**Screening crystals of four elements for a desired effective hole mass**

This section searches 11 crystals of four elements for one whose effective hole mass equals 0.247 mₑ, allowing a deviation of 0.050 mₑ. Each candidate is calculated separately in VASP 6.6.1 with TPSS.

Values of the minimum direct gap, obtained in earlier calculations, are available for all candidates and are given below.

| candidate | structure | minimum direct gap (eV) |
|---|---|---|
| MgCdSnO3 | Pmm2 | 1.14 |
| Rb2AgSbCl6 | Fm-3m | 2.46 |
| LuYSi2O7 | C2 | 5.06 |
| MgSnSbP | I2_12_12_1 | 0.53 |
| ScTaPb2O6 | Amm2 | 2.77 |
| ScNbPb2O6 | Amm2 | 2.54 |
| AlGa2SbAs2 | I-4m2 | 0.36 |
| AlGaIn2N4 | Pm | 0.50 |
| LaLuAl2O6 | P4/mmm | 3.73 |
| Bi2Sb2Te5Se | Pm | 0.48 |
| AlGa2As2P | I-4m2 | 1.38 |

As earlier results for crystals of four elements show, those with a larger minimum direct gap mostly have a larger effective hole mass as well, and this relationship informs the order in which candidates are examined. The first candidate is MgCdSnO3, with an effective hole mass of 1.525 mₑ. The result is above the target, which points to a crystal with a smaller minimum direct gap. For AlGa2SbAs2, with a minimum direct gap of 0.36 eV, the value obtained is 0.084 mₑ. Linear estimation from the two latest results indicates a minimum direct gap of about 0.45 eV. Of those remaining, Bi2Sb2Te5Se (0.48 eV) is the nearest, and it gives 0.263 mₑ. The deviation from the target lies within the tolerance. This crystal is accordingly the one sought, found after three runs.